We determine the pressure for which the mean nearest-neighbour distance of Sr2HfSnO6 (P4/mmm) equals 2.1876 Å within 0.0010 Å, and we do so by running PET-MAD-S 1.6 calculations in UPET. Only the settings 0, 2, 4 and 6 GPa are open to us for calculations.

The first run, at 0 GPa, gives 2.2049 Å. So far the result is too high. We know that pressure usually brings the atoms closer together. This points to 2 GPa, which yields 2.1962 Å. A linear estimate from the last two points puts the target at about 4.0 GPa. The closest setting available is 4 GPa, and it yields 2.1879 Å. Since the value is within the tolerance, the search ends.

To keep track of the steps, the table below sets out every run in the order in which it happens.

| pressure (GPa) | mean nearest-neighbour distance (Å) |
|---|---|
| 0 | 2.2049 |
| 2 | 2.1962 |
| 4 | 2.1879 |